The task is to find a crystal with a maximum zone-centre phonon frequency without LO shift of 378.76 cm⁻¹, within 10.00 cm⁻¹, among 9 crystals of space group R-3m. Calculations run one by one with PBE in Quantum ESPRESSO.

Known mean nearest-neighbour distances from earlier calculations, listed by candidate:

```
candidate  mean nearest-neighbour distance (Å)
KBiO2                                     2.54
NaSbF4                                    2.31
Cu3AgO2                                   1.92
KSbO2                                     2.49
LaAgO2                                    2.16
Ti2O3                                     1.82
PtPb3S8                                   2.53
RbNaF2                                    2.55
Sb                                        2.95
```

Known trend for crystals of space group R-3m: as mean nearest-neighbour distance rises, maximum zone-centre phonon frequency without LO shift mostly falls. The choice of candidates follows this. The first candidate is NaSbF4. Its maximum zone-centre phonon frequency without LO shift comes out as 413.41 cm⁻¹. The value is too high, so the search moves to a larger mean nearest-neighbour distance. KSbO2 has 2.49 Å, and its result is 379.33 cm⁻¹. The target was 378.76 cm⁻¹. This crystal meets it. No further candidates are needed.